In this protocol the biaxial strain in the (001) plane is varied until the maximum zone-centre phonon frequency without LO shift of SiGe (I-4m2), calculated with PBEsol in VASP 6.6.1, matches 475.7 cm⁻¹ within 0.8 cm⁻¹. The setup permits computations at -2.4, -1.6, -0.8 and 0 %, and no further settings are included in the series.

The first run, at 0 %, gives 470.5 cm⁻¹. With the first run placed at the outermost setting and its result below the target, every remaining candidate lies on one side. The next step is -1.6 %, and it gives 480.7 cm⁻¹. The linear estimate from the last two runs places the target at roughly -0.82 %, so the next run is made at -0.8 %, the nearest setting available. It gives 475.7 cm⁻¹. The result therefore agrees with the target of 475.7 cm⁻¹ within the tolerance, and no further runs are needed.